The question is this. At what biaxial strain in the (110) plane does the maximum zone-centre phonon frequency without LO shift of ZnO (rock salt) reach 242.8 cm⁻¹, within 5.0 cm⁻¹? We answer it with PBE calculations in VASP. Bear in mind that the runs are limited to -3, -2, -1 and 0 %.

We start at 0 %. The result is 210.4 cm⁻¹. Starting at an extreme setting gave a value that was too low. Only one direction is now open. The next run uses -2 % and returns 277.7 cm⁻¹.

A linear estimate from the last two points puts the target near -1.0 %. We run at -1 %, the closest setting on offer, and get 243.7 cm⁻¹. The result falls within the tolerance. No further runs are needed.